Which of 8 crystals that contain tungsten has a mean nearest-neighbour distance of 1.822 Å, within 0.010 Å? The mean nearest-neighbour distance was calculated with PBE in GPAW, one candidate at a time.

For each candidate the mean atomic mass is already known. It is listed here.

| candidate | structure | mean atomic mass (u) |
|---|---|---|
| W2B | I4/mcm | 126.2 |
| W3MoO12 | Amm2 | 52.5 |
| WSiAs | P4/nmm | 95.6 |
| RuW | P4/mmm | 142.5 |
| NbCo6W | P-6m2 | 78.8 |
| WSi2 | P6_422 | 80.0 |
| TiWTe8 | P422 | 125.3 |
| TaV2W | Heusler | 116.7 |

Earlier results for crystals that contain tungsten show that those with a higher mean atomic mass mostly have a larger mean nearest-neighbour distance. This guides the choice of the next candidate. A first calculation for NbCo6W yields a mean nearest-neighbour distance of 2.496 Å. The result lies above the target. We therefore moved to a lower mean atomic mass and tried W3MoO12 (52.5 u), which gives 1.820 Å. This crystal is the one we were looking for, so the search stops here.